# Finding the pressure that gives LaPd2Ge2 (I4/mmm) the wanted minimum optical phonon frequency

Using PBE in the unnamed code, I vary the pressure until the minimum optical phonon frequency of LaPd2Ge2 (I4/mmm) is 51.07 cm⁻¹ to within 0.70 cm⁻¹. I can only run the calculations at 0, 2, 4 and 6 GPa.

First setting tried: 0 GPa. Result: 45.05 cm⁻¹. My starting point was already at the end of the range, and the result there was too low. That leaves only one direction to go, so the next run was 4 GPa, which gave 55.41 cm⁻¹. The linear estimate from the last two runs is about 2.3 GPa. I used 2 GPa, the closest setting, and got 50.63 cm⁻¹. Close enough to 51.07 cm⁻¹. Search done.